This section shows how to search a set of 10 single layers for a maximum atomic spin moment of 1.9 μB, within 0.1 μB. The maximum atomic spin moment of each candidate is calculated in turn with r2SCAN+D3(BJ) in VASP.

We start from earlier calculations, which provide the mean nearest-neighbour distance of each candidate. The following table summarizes them.

| candidate | mean nearest-neighbour distance (Å) |
|---|---|
| CrGeTe3 | 2.58 |
| CuCl2 | 2.28 |
| CoO2 | 1.86 |
| VAgP2Se6 | 2.30 |
| Ga2NiS4 | 2.26 |
| VF4 | 1.81 |
| VClO | 2.10 |
| VSnSe2S2 | 2.47 |
| VTe2 | 2.72 |
| MnBi2Te4 | 2.99 |

To choose among the candidates, we can draw on earlier results for single layers. In these, crystals with a larger mean nearest-neighbour distance mostly have a larger maximum atomic spin moment.

Our starting candidate is VF4, whose maximum atomic spin moment is found to be 1.0 μB. This is too low, so we next choose a crystal with a larger mean nearest-neighbour distance: VClO, whose mean nearest-neighbour distance is 2.10 Å. It gives 1.9 μB. Since the value lies within the tolerance, this is the crystal we set out to find. In total the search required two runs.